### Matching a wanted mean nearest-neighbour distance within crystals that contain sulfur

The goal is a mean nearest-neighbour distance of 2.57 Å, within 0.02 Å, found among 11 crystals that contain sulfur. The mean nearest-neighbour distance of each candidate is calculated in turn with PBEsol in GPAW. For guidance, here is the known mean atomic mass of each candidate.

\begin{tabular}{lrr}
\hline
candidate & structure & mean atomic mass (u) \\
\hline
AuBiSeS & R3m & 129.25 \\
Ge2SnS3 & Cm & 60.02 \\
Cd3SiS & P3m1 & 79.47 \\
ZnS & P4\_2/mnm & 48.72 \\
Rb2B2SeS5 & P2\_1 & 43.18 \\
CdHgS2 & F-43m & 94.28 \\
Cs2CdSeSO6 & R3m & 53.20 \\
La2Se2S & P-6m2 & 93.56 \\
Mg3Zn5SeS7 & P3m1 & 43.95 \\
Mg2TeS & Cm & 52.07 \\
SrHfS3 & P3m1 & 72.46 \\
\hline
\end{tabular}

We can use a trend seen before in crystals that contain sulfur: a higher mean atomic mass mostly comes with a larger mean nearest-neighbour distance. It points to the next candidate. First up is La2Se2S, with a mean nearest-neighbour distance of 2.89 Å. The last result sits above the target. Next comes Cs2CdSeSO6, with its lower mean atomic mass of 53.20 u, and it gives 1.97 Å. Drawing a straight line through the last two results, the target should lie near a mean atomic mass of 79.52 u. The closest remaining candidate is Cd3SiS (79.47 u), which gave 2.72 Å. The linear estimate is a mean atomic mass of about 74.22 u. SrHfS3, whose mean atomic mass is 72.46 u, comes nearest and gives 2.62 Å. By a linear estimate, the target needs a mean atomic mass of about 68.95 u. Among the remaining crystals, Ge2SnS3 is closest at 60.02 u. Its result is 2.57 Å. This crystal meets the target, and we stop.